**Required strain along [001] under uniaxial stress for a given Drude plasma energy of TiN (rock salt)**

Goal: find the strain along [001] under uniaxial stress that brings the Drude plasma energy of TiN (rock salt) to 7.792 eV within 0.010 eV, using r2SCAN calculations in the unnamed code. Runs are available only at 0, +1.2, +2.4 and +3.6 %.

The first run, at 0 %, gives 7.844 eV. The first run was at the end of the setting range, and its value was too high. With only one direction left, I moved to +1.2 %, which gave 7.821 eV.

A straight line through the last two runs reaches the target at about +2.7 %. The nearest available setting is +2.4 %, which gives 7.767 eV. No setting meets the target. The target of 7.792 eV lies between the results for +1.2 % and +2.4 %, which are neighbours, but neither is within tolerance. The closest is +2.4 % with 7.767 eV. A straight line between the two results reaches 7.792 eV at about +1.8 %.